Among 15 crystals of four elements, a crystal with a maximum atomic spin moment of 2.83 μB, within 0.10 μB, is sought. The candidates are calculated individually with TPSS in VASP. All calculations start from geometries previously relaxed with PBEsol. The density of states near the Fermi level of each candidate is known from earlier calculations and is listed below.

```
candidate,structure,DOS within 0.2 eV of the Fermi level (states/eV per atom)
MnFePdPt,Pmmm,1.0
Lu2AlFeO6,I4/m,0.4
VAlSe2O2,Cmmm,0.5
Ba2TaRuO6,Fm-3m,0.3
CaCo2AsP,I4mm,0.5
SrRu2SnO6,Fm-3m,0.4
FeCoNiPt,Pmmm,0.6
VPb2BiO6,P4/mmm,0.1
MnCo3Ni3Pt,P-4m2,1.3
Fe2Ni2CuPt3,Pmmm,0.8
La2AlFeO6,R-3,0.5
MnFe2Ni2Pt3,Pmmm,0.8
Co3Ni3PtW,P-4m2,0.9
HfRuPb2O6,C2/m,0.3
TiSi2SnC2,P3m1,0.4
```

Earlier results for crystals of four elements show that those with a higher density of states near the Fermi level mostly also have a larger maximum atomic spin moment. This relation guides the choice of the next candidate. The first result, for SrRu2SnO6, is 1.23 μB. The result is too low, so a crystal with a higher density of states near the Fermi level is taken next: Fe2Ni2CuPt3, with a density of states near the Fermi level of 0.8 states/eV per atom. It gives 3.08 μB. The straight line through the two most recent results reaches the target near a density of states near the Fermi level of 0.7 states/eV per atom. FeCoNiPt, with 0.6 states/eV per atom, is the closest candidate left. Its result is 2.89 μB. Since the value is sufficiently close to the target of 2.83 μB, this is the crystal that was being looked for. The search required three runs.